The aim here is to find the thickness of a film with (11-20) faces for which RhF3 (R-3c) has a mean nearest-neighbour distance of 1.9474 Å, to within 0.0020 Å. Calculations were carried out with UPET 0.3.1 at the PET-MAD-S 1.6 level. Runs are available at 4.9, 7.3, 9.8 and 12.2 Å and at no other settings.

The initial setting of 4.9 Å results in 1.9180 Å.

An undershoot at the very first run, which used the outermost setting, leaves a single direction open. Moving one step in that direction, to 7.3 Å, gives 1.9405 Å.

As the value moved towards the target without reaching it, we went on to 12.2 Å, where the result is 1.9546 Å.

As the target falls between the results for 7.3 Å and 12.2 Å, the next run was placed at 9.8 Å. The value obtained is 1.9482 Å.

As this falls within the tolerance, the search stops, having taken four runs in total.